Goal: find, among 11 crystals that contain aluminium, one with a volume per atom of 19.85 Å³ (±0.40 Å³). Each candidate is calculated in turn with PBEsol+SOC in VASP. Known mean atomic mass of each candidate:

\begin{tabular}{lrr}
\hline
candidate & structure & mean atomic mass (u) \\
\hline
AlAgSe2 & P6\_3/mmc & 73.2 \\
YAl2 & cubic Laves & 47.6 \\
ScAl2 & cubic Laves & 33.0 \\
LaAl2 & cubic Laves & 64.3 \\
Al2SbAs & P-4m2 & 62.7 \\
AlAs & zinc blende & 51.0 \\
AlAgO2 & P6\_3/mmc & 41.7 \\
TiAl3 & I4/mmm & 32.2 \\
AlGa3P4 & P-43m & 45.0 \\
AlSb & zinc blende & 74.4 \\
AlBSbP & P3m1 & 47.6 \\
\hline
\end{tabular}

Among crystals that contain aluminium, those with a higher mean atomic mass have mostly had a larger volume per atom in earlier results. That guides which candidate to try.

Starting with AlAgO2: 10.95 Å³. Fell short. Next, LaAl2, whose mean atomic mass is higher at 64.3 u, gives 21.81 Å³. By a linear estimate the target needs a mean atomic mass of about 60.2 u. I ran Al2SbAs (62.7 u), the nearest remaining, and got 26.01 Å³. The result of Al2SbAs moved away from the target, so the mean atomic mass is only part of the picture. Since the value is too high, the next candidate is AlGa3P4, whose mean atomic mass is lower (45.0 u). Result: 20.18 Å³. AlGa3P4 meets the target with 20.18 Å³, against 19.85 Å³, after four runs.